Finding the share of C replaced by N that gives HfC (rock salt) a chosen density

What share of C replaced by N brings the density of HfC (rock salt) to 12.9 g/cm³? We accept anything within 0.1 g/cm³ and find it with PET-OMAD-S calculations in UPET 0.3.1. The settings we can run are 0, 25, 50, 75 and 100 %, and those are the only ones available to us.

First we try 25 %. The result is 13.2 g/cm³. The value is above the target, and one point doesn't show us the direction. A second run at 75 % gives 13.8 g/cm³. A straight line through the last two runs reaches the target at about 0 %. The nearest setting we can use is 0 %, and it gives 12.9 g/cm³. That falls within the tolerance, so we are done.